## LiNbO3 (R3c): finding the biaxial strain in the (0001) plane that gives a chosen density

This section determines the biaxial strain in the (0001) plane at which LiNbO3 (R3c) attains a density of 4.82 g/cm³, with a tolerance of 0.02 g/cm³. All runs use LDA in VASP 6.6.1. The settings open to calculation are -3, -1.5, 0, +1.5 and +3 %.

The first run, at -1.5 %, gives 4.93 g/cm³. The current value is too high. Since stretching a crystal usually lowers its density, the setting should move accordingly. The next run uses +1.5 %. Its value is 4.73 g/cm³. The last two runs define a straight line. It meets the target at roughly +0.1 %, so the next run is at 0 %. The value is 4.83 g/cm³. This lies within the tolerance. The search ends here.